My goal was a strain normal to the plane of 1.539 % for CdO (wurtzite), within 0.300 %, by adjusting the biaxial strain in the (11-20) plane. I did the calculations in Quantum ESPRESSO at the PBEsol level. I can't choose the setting freely. The runs can be done at -2, -1, +1 and +2 % and at no other values.

At −2 %, the first result was 2.872 %. The value so far was too high. Since a crystal that is stretched in a plane usually gets thinner across it, I knew which side to go to, and the next run at +1 % gave −1.435 %.

Following a straight line through the last two results, I expected the target near −1.1 %. So I tried −1 %, the nearest setting, and got 1.450 %. Close enough to the target, so I stopped here.